This search asks which biaxial strain in the (100) plane gives BeO (P4_2/mnm) a density of 2.812 g/cm³, to within 0.007 g/cm³. Each step is a PBEsol calculation in VASP 6.6.1. Each candidate setting must come from this list: 0, +1, +2 and +3 %.

At +3 %, the calculation returns 2.796 g/cm³. So far the result is too low, and physics points the way: stretching a crystal usually lowers its density. The search therefore tries +1 % and obtains 2.865 g/cm³.

With +1 % and +3 % on either side of the target, we choose +2 % between them and obtain 2.831 g/cm³. The target of 2.812 g/cm³ falls in the gap between neighbouring settings +2 % and +3 %, and both results miss it by more than the tolerance. The search therefore settles on the nearer one, +3 %, with 2.796 g/cm³, and notes that a straight line between the two results meets the target at about +2.5 %.